# Setting the density of LaS (rock salt) by varying the pressure

The density of LaS (rock salt) depends on the pressure. Runs with PBEsol in the unnamed code are used to find where it comes to 5.914 g/cm³, within 0.006 g/cm³. Runs can only be done at 0, 0.5, 1, 1.5 and 2 GPa. Nothing in between is available.

The first run, at 0.5 GPa, gives 5.835 g/cm³. We know that pressure raises the density. With the value so far too low, the next setting to try is 1 GPa. It gives 5.867 g/cm³. Joining the last two results by a straight line gives about 1.73 GPa for the target. At 1.5 GPa, the nearest setting, the result is 5.898 g/cm³. Right direction, but too short a step. The run at 2 GPa, further on, yields 5.928 g/cm³. Neither 1.5 GPa nor 2 GPa, adjacent among the available settings, gives a result within the tolerance, although their results enclose 5.914 g/cm³. The closer of the two is 2 GPa with 5.928 g/cm³. A linear estimate places the crossing at about 1.77 GPa.